Finding the biaxial strain in the (001) plane that gives SiGe5N8 (Pm) the wanted mean nearest-neighbour distance

We want the biaxial strain in the (001) plane at which SiGe5N8 (Pm) has a mean nearest-neighbour distance of 1.800 Å, within 0.002 Å. The calculations for this are done with PBEsol in GPAW 26.7.0. The available settings are -2.4, -1.2, 0, +1.2 and +2.4 %, and runs can only be done at these values.

At +2.4 %, the first calculation gives 1.829 Å. The value so far is too high. Since stretching a crystal usually moves its atoms apart, the next run uses +1.2 %, and it gives 1.823 Å.

With a straight line through the two latest results, we expect the target near -3.4 %. The nearest setting we have is -2.4 %, and there we get 1.799 Å. This result is within the tolerance, and we are done after three runs.